Matching a wanted formation energy within crystals that contain molybdenum

We search 10 crystals that contain molybdenum for a formation energy of −0.900 eV/atom, allowing 0.040 eV/atom. The formation energy of each candidate is computed separately with SevenNet-0 in SevenNet.

For each candidate, the mean nearest-neighbour distance is known from earlier calculations and is shown below.

```
candidate	mean nearest-neighbour distance (Å)
Ru11Mo (Pmm2)	2.63
TiMoN (I4_1md)	2.08
Ta2Nb2WMoP6 (Amm2)	2.49
TiMoN2 (P-3m1)	2.17
TaWMoSi6 (Cm)	2.63
ZrMoN2 (P-3m1)	2.22
W2MoSi6 (Immm)	2.61
Co3Ru3WMo (P3m1)	2.57
Al2WMo5 (P-4m2)	2.56
Al3Mo (Cu3Au type)	2.79
```

Among crystals that contain molybdenum, a larger mean nearest-neighbour distance has mostly gone with a higher formation energy in earlier results, and the search uses this as a guide.

The first result, for Al2WMo5, is −0.251 eV/atom. Too high. The next choice is TiMoN2, whose mean nearest-neighbour distance of 2.17 Å is smaller, and its result is −1.038 eV/atom. A linear estimate from the last two results gives a mean nearest-neighbour distance of about 2.24 Å. The closest remaining candidate is ZrMoN2, at 2.22 Å, which yields −0.890 eV/atom. With this, the crystal that was looked for is found.